## Reaching a target maximum gap near the Fermi level in Ba2ZrHfO6 (P4/mmm) by adjusting the share of O replaced by F

At what share of O replaced by F does the maximum gap near the Fermi level of Ba2ZrHfO6 (P4/mmm) come to 3.363 eV, within 0.004 eV? Calculations with PBEsol in the unnamed code answer this. The available settings are limited to 0, 4.17, 8.33 and 16.67 %.

Starting at 8.33 %, the result is 3.372 eV. That is too high, and a single run doesn't tell us which way to go, so a second run is made at 4.17 %. It gives 3.362 eV. The result is close enough to the target, so we are done after two runs. Between the runs, the value would pass exactly 3.363 eV at about 4.59 %, judging by interpolation.